**Finding the biaxial strain in the (0001) plane that gives GeSn (R-3m) the wanted mean nearest-neighbour distance**

We want to find the biaxial strain in the (0001) plane at which GeSn (R-3m) has a mean nearest-neighbour distance of 2.657 Å, within 0.002 Å. The runs are done with r2SCAN in VASP 6.6.1. Keep in mind that calculations are available only at 0, +1, +2 and +3 %, so the answer has to be one of these settings.

At 0 %, the first calculation yields 2.627 Å. So far the result is too low. Recall that stretching a crystal usually moves its atoms apart. Following that, we try +1 % next and obtain 2.638 Å.

The linear estimate through the last two runs is about +2.7 %. At +3 %, the nearest setting available, the result is 2.657 Å. The target is met within the tolerance, and the search is complete.